# Choice of pressure for a required band gap in ScInN2 (R3m)

The band gap of ScInN2 (R3m) depends on the pressure. Target: 1.38 eV, tolerance 0.01 eV. Each run is a vdW-DF-cx calculation in SIESTA. We can run at 0, 2.5, 5 and 10 GPa and at no other setting.

At 0 GPa, the first calculation gives 1.30 eV. Run one was made at an extreme setting and came out too low. That leaves settings on one side only. 2.5 GPa is next, with a result of 1.37 eV. This is within the tolerance. The search ends after two runs.